Crystals of space group Cm with a prescribed band gap

Calculations with r2SCAN in the unnamed code, one candidate at a time, are to find which of 13 crystals of space group Cm has a band gap of 0.79 eV within 0.10 eV. For each candidate the volume per atom is known from earlier calculations and appears in the following table.

```json
[
  {"candidate": "RbMgSbO3", "volume per atom (Å³)": 22.2},
  {"candidate": "YAl7N8", "volume per atom (Å³)": 11.3},
  {"candidate": "MgO", "volume per atom (Å³)": 11.0},
  {"candidate": "ScAl3N4", "volume per atom (Å³)": 11.3},
  {"candidate": "PtS2", "volume per atom (Å³)": 20.3},
  {"candidate": "Ga3AlAs4", "volume per atom (Å³)": 22.8},
  {"candidate": "Al3BSb4", "volume per atom (Å³)": 26.5},
  {"candidate": "TiSi3O8", "volume per atom (Å³)": 9.3},
  {"candidate": "Zn7BeO8", "volume per atom (Å³)": 11.1},
  {"candidate": "AlGa3P4", "volume per atom (Å³)": 20.3},
  {"candidate": "ScAl7N8", "volume per atom (Å³)": 10.9},
  {"candidate": "MgZn7O8", "volume per atom (Å³)": 11.8},
  {"candidate": "Ga3BAs4", "volume per atom (Å³)": 20.3}
]
```

Since earlier results for crystals of space group Cm mostly pair a larger volume per atom with a smaller band gap, the search is steered accordingly.

For PtS2, the first candidate, the band gap comes out as 1.28 eV.

Too high. Moving to a larger volume per atom, the next candidate is Ga3AlAs4 (22.8 Å³), which gives 1.22 eV.

Since the result is too high, Al3BSb4 is taken next, with its larger volume per atom of 26.5 Å³. It gives 0.36 eV.

No untried candidate has a volume per atom between 22.8 Å³ and 26.5 Å³, the interval indicated by the results and by the rule guiding the search. The search therefore stops, with the 1.22 eV of Ga3AlAs4 as the nearest result.